The question here is at which strain along [001] under uniaxial stress the volume per atom of SnPb4Te4Se (Imm2) comes to 34.117 Å³, to within 0.030 Å³. Calculations with PBE in SIESTA are used to find it. Calculations can be run only at the settings -1.2, 0, +1.2 and +2.4 %.

We start with +1.2 % and obtain 34.283 Å³. The result is too high. Physics helps with the next choice here: stretching a crystal usually gives it more volume. Following this, we move to 0 %, which gives 34.113 Å³.

With this, the target of 34.117 Å³ is met within the tolerance, and we stop. If we interpolate between the runs, the value 34.117 Å³ itself lies at about +0.03 %.